For ZnGeP2 (I-42d), the biaxial strain in the (110) plane is sought at which its maximum zone-centre phonon frequency without LO shift comes to 393.7 cm⁻¹, within 0.8 cm⁻¹, by means of HSE06 calculations performed with the unnamed plane-wave code. Calculations are available only at -1, -0.5, 0, +0.5 and +1 %, so the answer can be given only in terms of these settings.

At 0 %, the initial run produces 401.8 cm⁻¹.
This is too high, and a single run does not show in which direction the setting should move, so a second run is made at -0.5 %, giving 405.6 cm⁻¹.
A straight line through the last two runs reaches the target at about +1.07 %. The nearest available setting is +1 %, which gives 394.2 cm⁻¹.
This lies within the tolerance of the target, and the search therefore ends here.